To identify a crystal with a minimum direct gap of 1.54 eV (tolerance 0.10 eV) among 11 films with (100) faces, candidates were calculated sequentially with PBE in VASP.

Values of mean nearest-neighbour distance for each candidate, from earlier calculations, are listed below.

| candidate | crystal structure | film | mean nearest-neighbour distance (Å) |
|---|---|---|---|
| AlGa2P3(100) | Cmc2_1 | 5.8 Å | 2.35 |
| LaNbSi2O8(100) | I-4m2 | 10.4 Å | 1.74 |
| Zr2SiSnO8(100) | I-4m2 | 10.2 Å | 1.86 |
| Al2Ga3As3P2(100) | Imm2 | 4.0 Å | 2.35 |
| Al3Ga2As2P3(100) | Imm2 | 5.9 Å | 2.38 |
| Al6Ga4Sb5As5(100) | – | 8 Å, Sb at the surface | 2.50 |
| SiO2(100) | rutile | 12.7 Å | 1.75 |
| ScAlGa2O6(100) | – | 12 Å, Sc at the surface | 1.87 |
| Ga5Sb2As3(100) | C2 | 9.4 Å | 2.56 |
| Mg3ZnO4(100) | I4/mmm | 8.5 Å | 2.11 |
| GaInAsP(100) | Pmn2_1 | 8.3 Å | 2.44 |

Among films with (100) faces, a larger mean nearest-neighbour distance has mostly been found together with a smaller minimum direct gap in earlier results. This trend is used to select candidates.

The search starts with Zr2SiSnO8(100), which gives 2.68 eV. Above target. Next is Mg3ZnO4(100), with a larger mean nearest-neighbour distance (2.11 Å). Result: 2.71 eV. The result for Mg3ZnO4(100) moved away from the target, contrary to the rule of thumb, so the mean nearest-neighbour distance is not the only factor. The search continues. Since the value is above the target, Al3Ga2As2P3(100) is chosen next for its larger mean nearest-neighbour distance of 2.38 Å. It yields 0.69 eV. Too low. Moving to a smaller mean nearest-neighbour distance, the next run is AlGa2P3(100) (mean nearest-neighbour distance 2.35 Å), with a result of 1.54 eV. The crystal therefore matches the target, and no further candidates are needed.